### Screening crystals that contain arsenic for a target Young's modulus

Which of 10 crystals that contain arsenic has a Young's modulus of 66.10 GPa, within 1.00 GPa? I calculate the Young's modulus candidate by candidate with PET-MAD-S 1.6 in UPET. For each candidate the volume per atom is available from earlier calculations and is listed here.

```
candidate            volume per atom (Å³)
Zn2Pb2SbAsP2 (P1)                   26.56
K6NbAsSe8 (R3)                      32.14
Ga5SbAs4 (Cm)                       23.95
Al3InSb2As2 (Pmm2)                  27.37
AlGa2InSb2As2 (Pm)                  27.22
Mg3AsP (Cmme)                       22.40
Ga2In4Sb3AsP2 (P1)                  28.39
Al3Ga3Bi2Sb3As (Cm)                 28.93
Al4As3P (P-4m2)                     22.31
AlIn4Sb2As3 (Cm)                    29.63
```

Among crystals that contain arsenic, a larger volume per atom has mostly gone with a lower Young's modulus in earlier results. I let this guide my choice.

My first calculation is for Mg3AsP. It gives 100.70 GPa. Too high. The next candidate has a larger volume per atom: Zn2Pb2SbAsP2 (26.56 Å³). The result is 68.97 GPa. The linear estimate points to a volume per atom of about 26.94 Å³. I take AlGa2InSb2As2, whose volume per atom of 27.22 Å³ is nearest among the remaining ones, and get 76.97 GPa. For AlGa2InSb2As2, the value went the wrong way, contrary to the rule of thumb, so the volume per atom does not decide everything. I go on. With the result above the target, I go to a larger volume per atom and calculate Ga2In4Sb3AsP2 (28.39 Å³). It gives 71.94 GPa. From a straight line through the previous two points, I expect the target at a volume per atom of roughly 29.75 Å³. I calculate AlIn4Sb2As3 (29.63 Å³), the nearest one left, and obtain 65.60 GPa. The result is close enough to 66.10 GPa, so this crystal is my answer.